**Screening crystals of space group P4/mmm that contain ruthenium for a target density of states near the Fermi level**

The question here is which of 13 crystals of space group P4/mmm that contain ruthenium has a density of states near the Fermi level of 1.256 states/eV per atom, within 0.040 states/eV per atom. The density of states near the Fermi level is calculated for one candidate at a time with LDA in VASP 6.6.1. Earlier calculations already provide the mean nearest-neighbour distance for every candidate, and these values are collected in the following table.

\begin{tabular}{lr}
\hline
candidate & mean nearest-neighbour distance (Å) \\
\hline
La2TiRuO6 & 2.0764 \\
La2AlRuS6 & 2.4741 \\
NiAgRu2 & 2.5620 \\
IrRu & 2.6713 \\
TaAlRu2 & 2.6307 \\
Ca2TiRuO6 & 2.0512 \\
Ru2WMo & 2.7085 \\
Sr2TiRuO6 & 2.0773 \\
TiRuPb2O6 & 2.0933 \\
TiRuSi2 & 2.6181 \\
Ti2TaRu3 & 2.6346 \\
NiRu7 & 2.5609 \\
Ta3Ru5W2 & 2.6868 \\
\hline
\end{tabular}

Among crystals of space group P4/mmm that contain ruthenium, earlier results show that those with a larger mean nearest-neighbour distance mostly have a higher density of states near the Fermi level. This guides the choice of the next candidate.

1. The first candidate is Ca2TiRuO6, whose density of states near the Fermi level comes out as 0.317 states/eV per atom.
2. This is too low, so the next candidate should have a larger mean nearest-neighbour distance. The choice is NiAgRu2, whose mean nearest-neighbour distance is 2.5620 Å, and it gives 1.245 states/eV per atom.

This crystal is therefore the one the search was looking for, and the search ends after two runs.